The question is which of 14 crystals that contain gallium reaches a maximum zone-centre phonon frequency without LO shift of 244 cm⁻¹, to within 10 cm⁻¹. Each candidate is calculated in turn using r2SCAN+rVV10 in VASP.

Earlier calculations give the following values of volume per atom for the candidates.

| candidate | volume per atom (Å³) |
|---|---|
| Ga3InSe3S (P3m1) | 24.860 |
| GaIn3Sb4 (P-43m) | 33.151 |
| GaInS2 (P-6m2) | 23.829 |
| Ga2TeS (P-6m2) | 25.880 |
| GaInSe2 (R3m) | 26.972 |
| GaInSe2 (P6_3mc) | 27.021 |
| GaInTe2 (P-3m1) | 33.210 |
| Ga2TeSe (P-3m1) | 27.464 |
| GaInS2 (P6_3mc) | 23.841 |
| GaInS2 (P-3m1) | 23.896 |
| GaInTe2 (P6_3mc) | 33.136 |
| GaN (P-6m2) | 13.161 |
| Ga4TeSe2S (P3m1) | 25.199 |
| GaN (zinc blende) | 11.365 |

Among crystals that contain gallium, a larger volume per atom has mostly come with a lower maximum zone-centre phonon frequency without LO shift in earlier results. The search used this to decide which candidate to try.

Starting with GaN (P-6m2), the calculated maximum zone-centre phonon frequency without LO shift is 737 cm⁻¹. The result is above the target, so we choose a crystal with a larger volume per atom, namely GaInTe2 (P-3m1) (33.210 Å³). It gives 247 cm⁻¹. This crystal is therefore the one the search was looking for.